Calculations with PBEsol in VASP are performed on one candidate at a time to find which of 9 crystals that contain zinc has a density of 5.8 g/cm³, within 0.1 g/cm³.

The mean atomic mass is already known for each candidate and is listed in the following table.

| candidate | structure | mean atomic mass (u) |
|---|---|---|
| Mg2ZnCdW4O16 | C2 | 50.74 |
| ZnCoSi2As2 | R3m | 55.05 |
| Zn4CI4 | I4/mmm | 86.79 |
| Mg3Zn4HgS8 | R3m | 49.47 |
| Ca3ZnO4 | Pmm2 | 31.20 |
| SrTiZn4Sb4 | P2/m | 88.40 |
| Sc4ZnPb | P-6m2 | 75.40 |
| Na2Zn2SbP | P4mm | 54.91 |
| Ba2ZnHgO4 | P4/mmm | 75.58 |

In earlier results for crystals that contain zinc, crystals with a higher mean atomic mass were mostly found to have a higher density, and this was taken into account in choosing the next candidate.

1. Calculation of Mg3Zn4HgS8 as the first candidate yields 3.9 g/cm³.
2. The value is too low, and Ba2ZnHgO4, having a higher mean atomic mass of 75.58 u, is therefore examined. It gives 6.8 g/cm³.
3. To lower the result, a crystal with a lower mean atomic mass is selected: ZnCoSi2As2 (55.05 u). Its calculation yields 5.7 g/cm³.

This crystal is therefore the one that was sought, and the search was concluded after three runs.